Searching crystals that contain tellurium for a target effective hole mass

We look for an effective hole mass of 0.62 mₑ, within 0.02 mₑ, among 9 crystals that contain tellurium. One crystal is calculated at a time. The method is r2SCAN+D4, and the program is the unnamed code.

Previously calculated values of the minimum direct gap are shown below. Each row is one candidate.

```json
[
  {"candidate": "Al2TeSe", "structure": "P-6m2", "minimum direct gap (eV)": 1.74},
  {"candidate": "Bi2Te3", "structure": "R3m", "minimum direct gap (eV)": 0.62},
  {"candidate": "Bi3SbTe3Se3", "structure": "R3m", "minimum direct gap (eV)": 0.55},
  {"candidate": "LaBiTeO2", "structure": "I4mm", "minimum direct gap (eV)": 1.55},
  {"candidate": "Ga4TeSe2S", "structure": "P3m1", "minimum direct gap (eV)": 1.10},
  {"candidate": "Bi2TeSeS", "structure": "R3m", "minimum direct gap (eV)": 1.32},
  {"candidate": "In2TeSe", "structure": "R3m", "minimum direct gap (eV)": 0.61},
  {"candidate": "TeH8C13", "structure": "P2/c", "minimum direct gap (eV)": 2.43},
  {"candidate": "Sb2Te3", "structure": "R-3m", "minimum direct gap (eV)": 0.35}
]
```

Among crystals that contain tellurium, a larger minimum direct gap usually goes with a larger effective hole mass. The search uses this to pick the next candidate. The search starts with Ga4TeSe2S. The result is 0.28 mₑ. This lies below the target. Next is Bi2TeSeS, whose minimum direct gap is larger, at 1.32 eV. Its result is 0.54 mₑ. A straight line through the last two results puts the target at a minimum direct gap of about 1.39 eV. Of the crystals left, LaBiTeO2 comes nearest, with 1.55 eV. It gives 0.61 mₑ. This matches the target of 0.62 mₑ within the tolerance. The search ends with this crystal.